### Locating a crystal of required ionisation energy among films that contain titanium

A crystal is sought among 14 films that contain titanium whose ionisation energy lies within 0.2 eV of 7.0 eV. The candidates are calculated in turn with PBEsol, run in VASP.

Earlier calculations give the following values of band gap for the candidates.

```
candidate         crystal structure                   film  band gap (eV)
TiAlN2(11-20)                  P3m1                  6.3 Å            0.4
ZrTiO4(010)                      Pc                  5.0 Å            3.3
HfTiO4(001)                    P2/c                  5.1 Å            2.9
Ti3V2O10(001)                     –  7 Å, V at the surface            0.2
TiWO4(100)                     Imm2                  8.0 Å            0.2
Cs2TiCl6(111)                 Fm-3m                 11.8 Å            2.3
Sr2TiO4(001)                 I4/mmm                 12.5 Å            2.0
TiZnO3(0001)                    R-3                  4.6 Å            2.8
TiGeO4(100)                   I-4m2                  7.4 Å            3.1
ZrTiPb2O6(010)                 Amm2                 12.0 Å            2.4
Cs2TiBr2Cl4(110)               Imm2                 12.0 Å            1.8
TiSiO4(001)                    P2/c                  8.9 Å            1.7
SrCaTi2O6(100)                I-42m                  8.1 Å            2.5
MgTiIn2N4(11-20)              P-6m2                  3.5 Å            0.7
```

For films that contain titanium, earlier results indicate that a larger band gap mostly goes with a higher ionisation energy. The search uses this relation.

The calculation for TiAlN2(11-20), the first candidate, gives an ionisation energy of 3.6 eV. A candidate with a larger band gap should bring the value up. The next one is ZrTiO4(010), whose band gap is 3.3 eV, and it gives 7.7 eV. A straight line through the last two results puts the target at a band gap of about 2.8 eV. Of the remaining candidates, TiZnO3(0001) comes nearest (2.8 eV) and gives 6.0 eV. From a linear estimate, the target corresponds to a band gap of roughly 3.1 eV. We therefore calculate TiGeO4(100), whose band gap of 3.1 eV is nearest to this, and obtain 7.4 eV. The last two points, taken on a straight line, give about 3.0 eV as the band gap for the target. The nearest remaining crystal is HfTiO4(001), at 2.9 eV, and it yields 6.1 eV. In all, five runs were made, with 7.0 eV as the aim. The results and the guiding rule narrow the band gap of the wanted crystal to the range from 2.9 eV to 3.1 eV. No candidate still untried lies in this range, so the search closes without a match. The best result was TiGeO4(100)'s, at 7.4 eV.